## Search over share of Ti replaced by Zr for the formation energy of HfTiN2 (P2/m)

For HfTiN2 (P2/m), the share of Ti replaced by Zr giving a formation energy of -1.822 eV/atom, within 0.002 eV/atom, was sought. The runs used PET-OMat-S in UPET 0.3.1. Runs were available for 0, 33.3, 66.7 and 100 %, and only for these.

Starting at 66.7 %, the calculation returned -1.794 eV/atom. The first value exceeded the target, and a second run at 100 % was needed to find the direction. It gave -1.821 eV/atom. This lay close enough to -1.822 eV/atom, and the search was ended after two runs.